On the biaxial strain in the (100) plane required for a prescribed volume per atom of Fe2PbAs2H2O10 (C2/m)

For Fe2PbAs2H2O10 (C2/m), the biaxial strain in the (100) plane is sought that yields a volume per atom of 11.612 Å³, with a tolerance of 0.020 Å³. Answers are obtained from PET-OMat-S calculations carried out with UPET. The set of settings at which runs were possible comprises -3, -2, -1 and 0 % and no others.

We begin at 0 %, which gives 12.077 Å³. The current value is too high. As stretching a crystal usually gives it more volume, the appropriate next setting is -1 %, for which the calculation returned 11.914 Å³.

From a linear estimate through the last two points, the target is expected near -2.9 %. We therefore run at -3 %, the closest available setting, and obtain 11.611 Å³. This falls within the tolerance, and the search is accordingly concluded.